This memo records a search for the share of Zn replaced by Mg at which Zn4TeSe3 (Cm) reaches a mean nearest-neighbour distance of 2.518 Å, give or take 0.006 Å. All runs use PET-OMat-S+D3(BJ) in UPET. My runs are limited to 0, 37.5, 62.5, 75 and 100 %.

The first run, at 37.5 %, gives 2.501 Å. That is too low, and one run does not tell me which direction to go, so I tried 0 % next. It gives 2.476 Å. A straight line through the last two runs reaches the target at about 63 %. The nearest available setting is 62.5 %, which gives 2.516 Å. The result is within tolerance of the target, so no further runs are needed. Total: three runs.